For CaH2O2 (P-3m1), the biaxial strain in the (0001) plane giving a density of 2.352 g/cm³ within 0.005 g/cm³ is located with PET-OMat-S+D3(BJ) calculations in UPET. Computations were restricted to -1.5, -0.75, 0, +0.75 and +1.5 %.

The first run, at 0 %, gives 2.327 g/cm³.

The result is too low. It is known that stretching a crystal usually lowers its density, which points to -1.5 %. The run at -1.5 % gives 2.380 g/cm³.

A straight line through the last two runs reaches the target at about -0.71 %. The nearest available setting, -0.75 %, gives 2.352 g/cm³.

This meets the target within tolerance, which ends the search.